### Hf3Nb3C5 (Cm): adjusting biaxial strain in the (100) plane to reach a prescribed volume per atom

At what biaxial strain in the (100) plane does Hf3Nb3C5 (Cm) attain a volume per atom of 12.571 Å³, to within 0.020 Å³? Calculations with MACE-MPA-0 in MACE are used to answer this. Calculations are available only at the following settings: -3, -2, -1 and 0 %.

The initial setting is -3 %. This gives 12.415 Å³. So far the value is too low. It is known that stretching a crystal usually gives it more volume. The search therefore moves to -1 %, and the result is 12.730 Å³.

A straight line through the last two results reaches the target at about -2.0 %. The nearest available setting, -2 %, gives 12.571 Å³. The result lies within the tolerance, so the search is concluded.